From 15 crystals of two elements, a crystal with a density of 15.023 g/cm³, within 0.500 g/cm³, is to be found. Candidates are calculated singly with MACE-MPA-0 in MACE. Each candidate is listed below together with its known mean atomic mass.

\begin{tabular}{lrr}
\hline
candidate & structure & mean atomic mass (u) \\
\hline
WGe2 & I4/mmm & 109.7 \\
Hf4O & Pm-3m & 146.0 \\
Ti3Al5 & Pmmm & 34.8 \\
ZnFe5 & Cmmm & 57.4 \\
CoRh & WC type & 80.9 \\
GdSn3 & Cu3Au type & 128.3 \\
Ni3Si & Cu3Au type & 51.0 \\
PtIr & C2/m & 193.7 \\
W2Mo & P-3m1 & 154.5 \\
TaAg3 & Cu3Au type & 126.1 \\
NaO & P-62m & 19.5 \\
Si5Ge3 & P3m1 & 44.8 \\
Mg2Cd & Cmcm & 53.7 \\
AgPt & R-3m & 151.5 \\
PbSe2 & Pbcn & 121.7 \\
\hline
\end{tabular}

Among crystals of two elements, a higher mean atomic mass has mostly been found together with a higher density in earlier calculations, and the search is guided accordingly.

First, TaAg3 is calculated. Its density is 11.538 g/cm³. This is too low, so a crystal with a higher mean atomic mass is taken next: W2Mo, with 154.5 u. It gives 16.113 g/cm³. From a straight line through the two latest results, a mean atomic mass of about 147.7 u is expected. Of the remaining crystals, Hf4O (146.0 u) is nearest, giving 13.496 g/cm³. Since the value is too low, AgPt is calculated next for its higher mean atomic mass of 151.5 u. The result is 15.333 g/cm³. This matches 15.023 g/cm³ within the tolerance, so the search is concluded with this crystal.